Screening crystals that contain tin by formation energy

Here is the search for a formation energy of −0.873 eV/atom, within 0.100 eV/atom, among 10 crystals that contain tin. Each candidate was calculated in turn with r2SCAN in VASP 6.6.1. Here is the volume per atom for each candidate, taken from earlier calculations:

```json
[
  {"candidate": "ZnSn2O3", "structure": "Cmm2", "volume per atom (Å³)": 17.654},
  {"candidate": "GeSn2Te2Se", "structure": "P3m1", "volume per atom (Å³)": 29.640},
  {"candidate": "LaNbSn2O6", "structure": "R-3", "volume per atom (Å³)": 15.309},
  {"candidate": "CdCu2SnSe4", "structure": "Aem2", "volume per atom (Å³)": 24.799},
  {"candidate": "Si22SnC", "structure": "P1", "volume per atom (Å³)": 19.547},
  {"candidate": "Cu4SiSn3P8", "structure": "C2", "volume per atom (Å³)": 20.128},
  {"candidate": "GeSn2Pb7", "structure": "Imm2", "volume per atom (Å³)": 38.546},
  {"candidate": "HfSi2SnO8", "structure": "Cm", "volume per atom (Å³)": 10.092},
  {"candidate": "Ca2ZrSnO6", "structure": "Fm-3m", "volume per atom (Å³)": 13.458},
  {"candidate": "MgCdSnS3", "structure": "P3m1", "volume per atom (Å³)": 20.915}
]
```

To choose, I relied on what earlier results show for crystals that contain tin: where the volume per atom is larger, the formation energy is mostly higher too.

ZnSn2O3 came first and gave −1.319 eV/atom.

Too low, so I picked MgCdSnS3, whose volume per atom of 20.915 Å³ is larger. Its result was −0.888 eV/atom.

That matches the target of −0.873 eV/atom, so the search among the crystals ended here after two runs.